This page records a search for the biaxial strain in the (0001) plane that brings the elastic constant C13 of AlN (wurtzite) to 102.59 GPa (tolerance 0.50 GPa), using PBEsol as implemented in Quantum ESPRESSO. Results can be obtained at 0, +1.5, +3 and +4.5 %, but not at intermediate or further settings.

The first run, at 0 %, gives 107.22 GPa.

With the first run at the outermost setting and its value too high, only settings on the opposite side are left to consider. The next run, at +1.5 %, gives 102.30 GPa.

This agrees with the target of 102.59 GPa within the tolerance, and the search ends after two runs.

If the results are interpolated, the exact value of 102.59 GPa is expected at about +1.41 %.